The question here is at which biaxial strain in the (010) plane the volume per atom of Ti4CN3 (C2/m) reaches 9.14 Å³, within 0.02 Å³. We answer it with calculations using GFN1-xTB in tblite. Calculations are available only at the following settings: -2, -1, 0, +1 and +2 %.

The first run, at -1 %, gives 9.25 Å³. The value so far is too high. Since stretching a crystal usually gives it more volume, the next run moves to -2 %, which gives 9.15 Å³. This meets the target within the tolerance. In total the search took two runs.